Target: a lattice parameter a of 3.75 Å ± 0.02 Å for H5SeC9ClO (P-1), by adjusting the pressure. Calculations: r2SCAN+D3(BJ), the unnamed code. The calculations can be run at 0, 1, 2 and 4 GPa and at no other settings.

The first run, at 4 GPa, gives 3.56 Å.

The value so far is too low. Since pressure usually shortens the lattice parameters, the next setting is 1 GPa, which gives 3.75 Å. The result lies within the tolerance, and the search ends after two runs.